To find the pressure at which the lattice parameter a of GaSb (zinc blende) is 5.931 Å, within 0.006 Å, I ran a series of calculations with LDA in CP2K. The settings open to us are 0, 1, 2, 3 and 4 GPa, and no other values can be run.

I started at 0 GPa and got 6.056 Å. Since the value was too high and pressure usually shortens the lattice parameters, the sensible next step was 2 GPa. It gave 5.991 Å. Drawing a straight line through the last two results puts the target at roughly 3.8 GPa. The closest setting I could use was 4 GPa, and there the result was 5.934 Å. Since this lies within the tolerance, the search was complete after three runs.